At which share of Te replaced by Se does the lattice parameter a of ZnCd3Te4 (Amm2) reach 4.34 Å, within 0.01 Å? Calculations with Stillinger-Weber in LAMMPS answer this. The calculations can be done at 0, 25, 50, 75 and 100 % only.

The search begins at 75 %, with a result of 4.29 Å.

This is too low. One run does not show which way to go. So a second run is made at 50 %. It gives 4.34 Å. The result lies within the tolerance. No further runs are needed.